### Finding a crystal with the required band gap among crystals that contain nitrogen

Find which of 13 crystals that contain nitrogen has a band gap within 0.07 eV of 0.37 eV. Each candidate is calculated in turn, using PBEsol in FLEUR MaX-R8.1.

The candidates are listed below with their mean atomic mass, which is known beforehand.

| candidate | mean atomic mass (u) |
|---|---|
| Sc3BiN4 (C2/m) | 49.98 |
| HfTi2N3 (P-3m1) | 52.71 |
| Pb2HN (R-3m) | 107.35 |
| ScGaN2 (C2/m) | 35.67 |
| YScAlN3 (I4mm) | 33.81 |
| Zr5C2N3 (I4/mmm) | 52.22 |
| YSc2Al2N5 (R-3m) | 30.28 |
| SrCaNF (R3m) | 40.18 |
| ScAlN2 (P-4m2) | 24.99 |
| AlGa2P2N (Imm2) | 40.40 |
| Ti2CN (P4/mmm) | 30.44 |
| Mo2AlN (P6_3/mmc) | 58.22 |
| GdN (rock salt) | 85.63 |

Earlier results suggest that, for crystals that contain nitrogen, a higher mean atomic mass usually comes with a smaller band gap, so we choose accordingly.

Starting with HfTi2N3, the calculated band gap is 0.00 eV. Below target, so the next candidate has a lower mean atomic mass. This is AlGa2P2N, at 40.40 u, giving 0.36 eV. We have found the crystal matching 0.37 eV, after two runs.